## A search among crystals of three elements for a given formation energy

A search was undertaken among 12 crystals of three elements for a formation energy of -0.4524 eV/atom, within 0.0900 eV/atom. Candidates are treated individually, with vdW-DF-cx in SIESTA.

Earlier calculations provide the mean nearest-neighbour distance for every candidate, as set out in the following table.

| candidate | structure | mean nearest-neighbour distance (Å) |
|---|---|---|
| Hf4CN3 | C2/m | 2.261 |
| WMoTe4 | P-6m2 | 2.741 |
| BaLiH3 | cubic perovskite | 2.159 |
| YAlO3 | R32 | 2.018 |
| VGe2Sn | P-4m2 | 2.516 |
| BiPTe | P3m1 | 2.864 |
| BaMgGe | half-Heusler | 3.156 |
| WSnO5 | I4mm | 1.863 |
| AgInTe2 | R3m | 2.761 |
| Al4SiPb | R3m | 2.692 |
| Hf3TaN4 | R-3m | 2.241 |
| AlB2N3 | Cm | 1.563 |

Earlier results for crystals of three elements show that those with a larger mean nearest-neighbour distance mostly have a higher formation energy, and this guides the choice of candidates. The search started from YAlO3, for which the calculated formation energy is -3.3395 eV/atom. The last result is too low, so a crystal with a larger mean nearest-neighbour distance was taken next: BaMgGe, with a mean nearest-neighbour distance of 3.156 Å. It gave -0.4442 eV/atom. As this agrees with the target of -0.4524 eV/atom, the crystal in question is the one sought, found after two runs.